For Zn3CdSeS3 (Cm), the biaxial strain in the (001) plane is sought at which the volume per atom equals 22.1 Å³ within a tolerance of 0.1 Å³. The calculations are done with PET-MAD-S 1.6 in UPET 0.3.1. Runs are possible at -0.8, 0, +0.8 and +1.6 %, and at no intermediate or other setting.

The search begins at 0 %, where the result is 21.8 Å³. It is known that stretching a crystal usually gives it more volume. As the value so far is too low, the next setting lies on the side this indicates, and the run at +1.6 % gives 22.1 Å³. The target is thus met within the tolerance, and the search concludes after two runs.